This entry looks for a volume per atom of 16.2 Å³, to within 0.2 Å³, among 12 crystals of space group R-3, calculating one candidate at a time with SevenNet-l3i5 in SevenNet. Candidates and their known mean atomic mass:

| candidate | mean atomic mass (u) |
|---|---|
| SrHfO3 | 62.82 |
| Na2Pb6BiSbO12 | 82.36 |
| ZnGeH6 | 18.01 |
| Sr2ScRuO6 | 41.73 |
| ScAlO3 | 23.99 |
| NaTaO3 | 50.39 |
| Lu4Ti3O12 | 54.50 |
| Na2Sr6BiSbO12 | 49.75 |
| LiSbF6 | 30.34 |
| CaSc2SnO6 | 34.47 |
| La2AlBiO6 | 60.98 |
| Zr3Hf3AlPb | 130.42 |

For crystals of space group R-3, past results show a higher mean atomic mass usually together with a larger volume per atom. Candidates are picked accordingly.

Lu4Ti3O12 is calculated first and gives 11.3 Å³. With the value too low, Na2Pb6BiSbO12 comes next for its higher mean atomic mass of 82.36 u, and it gives 16.2 Å³. This is the crystal we were looking for, so the search stops here.